Here we search for the biaxial strain in the (10-10) plane at which the density of Cr2AlC (P6_3/mmc) equals 5.430 g/cm³ to within 0.010 g/cm³, using PBEsol in Quantum ESPRESSO. The workflow supports runs at 0, +1, +2 and +3 % and at no other settings.

At 0 %, the first run gives 5.507 g/cm³. So far the result is too high. We know that stretching a crystal usually lowers its density, and that points the search toward +1 %. The run with +1 % gave 5.426 g/cm³. That is within the tolerance, so the search stops here. To hit 5.430 g/cm³ exactly, interpolation between the runs points to about +0.95 %.